The aim is an effective hole mass of 1.5 mₑ (within 0.1 mₑ) among 9 crystals that contain antimony. revTPSS calculations in VASP treat one candidate at a time. The structures used here come from relaxations with r2SCAN.

The table below lists the band gap of each candidate, known from earlier calculations.

| candidate | structure | band gap (eV) |
|---|---|---|
| Na3SbO4 | I-43m | 2.4 |
| Al3SbAs2 | I-4m2 | 1.2 |
| AlIn2SbP2 | I-4m2 | 0.5 |
| CdSbO3 | R3 | 1.3 |
| Cd2BiSbO6 | R3 | 1.8 |
| Al7Sb2As2P3 | R3m | 0.3 |
| CsSb | P2_1/c | 0.7 |
| NaSb | P2_1/c | 0.5 |
| Sc2Hg3Sb4 | P-43m | 0.4 |

The choice of candidates relies on a trend from earlier results for crystals that contain antimony: a larger band gap mostly goes with a larger effective hole mass. First in line is Sc2Hg3Sb4, with an effective hole mass of 0.1 mₑ. Next is CdSbO3, whose band gap of 1.3 eV is larger. Its result is 2.1 mₑ. A straight line through the last two results puts the target at a band gap of about 1.0 eV. Closest among those left is Al3SbAs2 (1.2 eV), which gives 0.2 mₑ. Combining the completed calculations with the search criterion places the band gap of the sought crystal between 1.2 eV and 1.3 eV. None of the untested candidates lies within this window. Among the crystals computed so far, CdSbO3 came closest, with 2.1 mₑ.